## The biaxial strain in the (0001) plane that gives In2CS (P3m1) a chosen mean nearest-neighbour distance

For In2CS (P3m1), the mean nearest-neighbour distance depends on biaxial strain in the (0001) plane. The aim is a value of 2.2793 Å, within 0.0010 Å. The calculations are done with MACE-MPA-0 in MACE 0.3.16. The settings at which a calculation may be performed are restricted to -1, 0, +1 and +2 %.

The first result is 2.2730 Å. It comes from the run at −1 %.

So far the result was too low. It is known that stretching a crystal usually moves its atoms apart. That pointed to 0 % as the next setting. The run gave 2.2792 Å. The target is met within the tolerance. That ends the search after two runs.